There are 11 crystals of three elements to choose from. The aim is a c-axis product of resistivity and mean free path of 14.82 ×10⁻¹⁶ Ω m², within 2.00 ×10⁻¹⁶ Ω m². Candidates are calculated one after the other with PBE in Quantum ESPRESSO. Earlier calculations give the volume per atom of each candidate. The table lists them.

| candidate | volume per atom (Å³) |
|---|---|
| TiTaC2 (P4/mmm) | 10.7 |
| TiNbSi2 (P4/mmm) | 16.8 |
| TaVN (P3m1) | 12.2 |
| Hf2CN (R-3m) | 12.2 |
| FeCo2Pd (P4mm) | 12.4 |
| TaSiC2 (P-4m2) | 12.5 |
| Hf2AlCu (P3m1) | 18.7 |
| CaCuO2 (P4/mmm) | 12.0 |
| Ti2AlCu (P3m1) | 15.7 |
| MoSiC2 (P-4m2) | 11.8 |
| AlMoN2 (P3m1) | 11.3 |

Among crystals of three elements, a larger volume per atom mostly goes with a larger c-axis product of resistivity and mean free path. Earlier results show this. We use it to choose the next candidate.

The first candidate is Hf2CN. Its c-axis product of resistivity and mean free path comes out at 10.97 ×10⁻¹⁶ Ω m². Since the result is too low, the next candidate has a larger volume per atom. It is FeCo2Pd, whose volume per atom is 12.4 Å³. The calculation gives 13.30 ×10⁻¹⁶ Ω m². The value meets the target of 14.82 ×10⁻¹⁶ Ω m². The search ends with this crystal.